Task: among 14 films with (010) faces, find one with a net spin moment per atom of 0.326 μB ± 0.080 μB. Candidates are calculated one by one with PBEsol in VASP.

From earlier calculations, the density of states near the Fermi level is available for every candidate. These values are tabulated below.

```
candidate,crystal structure,film,DOS within 0.2 eV of the Fermi level (states/eV per atom)
FeCo(010),Cmme,7.9 Å,1.14
Co4Rh(010),Immm,7.0 Å,1.31
NiCu2Pt(010),Cm,6.6 Å,0.97
TaVO4(010),Cmmm,13.3 Å,0.53
Co3PdPt2O6(010),C2/m,12.7 Å,0.38
Al5FeCu4(010),C2/m,4.0 Å,0.58
FeCoB2(010),–,"8 Å, Fe at the surface",0.77
Co5Ir(010),Cmmm,5.3 Å,1.90
TiVO4(010),Pc,4.6 Å,0.34
Mn2Fe3Co5(010),–,"10 Å, Mn at the surface",1.02
CoNiCu(010),Imm2,3.5 Å,1.29
FeCo2Ru(010),–,"8 Å, Ru at the surface",1.33
VWSi3Ge(010),Amm2,6.8 Å,0.79
Al3CoNi(010),Imm2,7.3 Å,0.73
```

Earlier results for films with (010) faces show that those with a higher density of states near the Fermi level mostly have a larger net spin moment per atom. This trend, which holds for films with (010) faces, was used to guide the choice.

Mn2Fe3Co5(010) is calculated first: 2.254 μB.

The value exceeds the target. A lower density of states near the Fermi level is chosen, that of TiVO4(010) (0.34 states/eV per atom), giving 0.167 μB.

From a straight line through the latest two points, a density of states near the Fermi level of about 0.39 states/eV per atom is expected. Co3PdPt2O6(010) (0.38 states/eV per atom) is calculated next: 0.104 μB.

Contrary to expectation, Co3PdPt2O6(010) lies further from the target. So the density of states near the Fermi level alone does not decide the outcome, and the search goes on. Since the result is too low, TaVO4(010) follows, its density of states near the Fermi level being higher at 0.53 states/eV per atom. It gives 0.333 μB.

With this result the search ends, since this crystal is the one being looked for.